The question is which of 9 crystals of space group P-3m1 reaches an effective electron mass of 0.529 mₑ, within 0.010 mₑ. Each candidate is calculated in turn, with PBEsol in FLEUR MaX-R8.1. The crystal structures were relaxed beforehand with PBE, a different method. For each candidate, earlier calculations provide the band gap. These values are listed below.

```
candidate  band gap (eV)
Sc2O3              3.362
SrMg2Sb2           0.952
SrMg2P2            1.373
LaLuAl2O6          3.136
ScInN2             0.647
LuScAl2O6          3.733
YGa2N3             1.056
Y2InN3             0.631
SrMg2Bi2           0.364
```

Earlier data on crystals of space group P-3m1: band gap and effective electron mass mostly rise together. So a larger band gap points to a larger effective electron mass. This guides the selection.

Run 1 is for Sc2O3. It gives 0.924 mₑ. Too high. So the next candidate has a smaller band gap. This is YGa2N3, at 1.056 eV. Result: 0.282 mₑ. The result is too low. Next is a crystal with a larger band gap: LaLuAl2O6, with 3.136 eV. It gives 0.379 mₑ. Status after three runs: no crystal found. The wanted band gap lies between 3.136 eV and 3.362 eV, according to the data and the search rule. No candidate left to try has a band gap in this window. The closest result came from LaLuAl2O6 (0.379 mₑ).